# Search among crystals of four elements for a crystal with the wanted minimum direct gap

Which of these 13 crystals of four elements comes to a minimum direct gap of 4.2 eV within 0.1 eV? Candidates are taken one at a time, with BLYP calculations in Quantum ESPRESSO 7.5. The geometries used here come from an earlier relaxation with PBE.

The mean atomic mass of every candidate is already known and is listed below.

| candidate | mean atomic mass (u) |
|---|---|
| Sc2AlBiO6 (R3) | 42 |
| YAlSi2O7 (C2/m) | 26 |
| Sr2TiSnO6 (P4/mmm) | 44 |
| LuYSi2O7 (C2/m) | 39 |
| La2ScInO6 (R3) | 53 |
| Na2TaNbO6 (P4/mmm) | 42 |
| AlGa2BN4 (Cm) | 29 |
| Ga2Tl2Te3Se (Fmm2) | 126 |
| Y2ScInO6 (R3) | 43 |
| ScAl2InO6 (R3) | 31 |
| ScGa2InO6 (R3) | 40 |
| NaLiAs2F12 (R-3m) | 25 |
| YScSi2O7 (C2/m) | 27 |

For crystals of four elements, earlier data show a smaller minimum direct gap mostly accompanying a higher mean atomic mass. That trend informs which candidate comes next.

A first run on NaLiAs2F12 returns a minimum direct gap of 4.8 eV. As the result is above the target, the next candidate should have a higher mean atomic mass. LuYSi2O7, at 39 u, comes out at 5.0 eV. Against expectation, LuYSi2O7 lands further from the target. Mean atomic mass is evidently not the only factor, and the search continues. Since that is too high, La2ScInO6 is run next for its higher mean atomic mass (53 u). It gives 4.2 eV. This crystal meets the target of 4.2 eV, so no further candidates need checking.